This search goes through 14 films that contain oxygen looking for an ionisation energy of 3.4 eV within 0.2 eV. The ionisation energy of each candidate comes from a separate HSEsol calculation in VASP 6.6.1. We started from structures that had been relaxed with r2SCAN.

Earlier calculations give the band gap of all candidates, collected in the following table.

```
candidate         crystal structure    film  band gap (eV)
Cu2O(111)                     Pn-3m  12.1 Å            1.8
MgV2O6(010)                    C2/m   5.2 Å            4.1
HfSnO4(010)                    Pnc2   9.8 Å            3.9
Ta2O5(001)                     C2/c  10.7 Å            4.3
PbO2(110)                    rutile   7.1 Å            1.3
MgSb2O6(100)               P4_2/mnm   9.4 Å            3.4
ScInO3(0001)                    R-3  14.3 Å            4.4
Sr2TiSnO6(100)                 I4/m   8.4 Å            3.9
Sc2HfGeO7(010)                   Cm   8.8 Å            5.6
SrBiIO2(100)                   Cmcm   8.8 Å            1.9
GeO2(0001)                   P3_221   9.5 Å            5.4
LiGaPb2O6(10-10)              P-31m   4.7 Å            1.4
TiO2(001)                      Pnma  13.6 Å            4.1
LaZnSbO(100)                 P4/nmm   8.4 Å            1.2
```

For films that contain oxygen, earlier calculations suggest that band gap and ionisation energy tend to rise together. The choice of the next candidate follows this trend. For Cu2O(111), the first candidate, we get 5.7 eV. We need to come down, so we try PbO2(110), whose band gap of 1.3 eV is smaller. The calculation gives 8.8 eV. The rule of thumb did not hold for PbO2(110), whose result moved away from the target. So band gap alone does not decide it. We need to come down, so we try LaZnSbO(100), whose band gap of 1.2 eV is smaller. The calculation gives 3.4 eV. So LaZnSbO(100) is the crystal we were looking for, with a value of 3.4 eV, found in three runs.